A target formation energy among crystals that contain tantalum

The question is which of 11 crystals that contain tantalum has a formation energy of −1.0521 eV/atom, to within 0.1000 eV/atom. Candidates are calculated one after the other with PBE in CP2K.

The starting point is the mean nearest-neighbour distance of each candidate, taken from earlier calculations. The table lists them.

```
candidate     structure  mean nearest-neighbour distance (Å)
Ti2Ta2CN           Cmm2                               2.1082
Li2ScTa            Pmm2                               2.7825
TaVO5                Pm                               1.8203
Ta5NbC2N4            Cm                               2.1006
Li2TiTa            Pmm2                               2.7349
TaW2Mo             P2/m                               2.7557
TaHg3        Cu3Au type                               3.0707
TaVRe2             P2/m                               2.6674
Ta2Nb4C3             Cm                               2.1941
ScTaO4           Pmn2_1                               1.9106
Cs4TaBiCl12       P-3m1                               2.7709
```

Earlier results for crystals that contain tantalum show that a larger mean nearest-neighbour distance mostly goes with a higher formation energy. This trend guides the choice of candidates.

The calculation begins with Li2TiTa and yields 0.3318 eV/atom.

Since the result is too high, a candidate with a smaller mean nearest-neighbour distance is chosen. Ti2Ta2CN has a mean nearest-neighbour distance of 2.1082 Å and gives −0.9134 eV/atom.

A linear estimate based on the two most recent results suggests a mean nearest-neighbour distance of about 2.0384 Å. The nearest remaining crystal is Ta5NbC2N4, whose mean nearest-neighbour distance is 2.1006 Å. It gives −1.0036 eV/atom.

This crystal is therefore the one sought, and the search ends.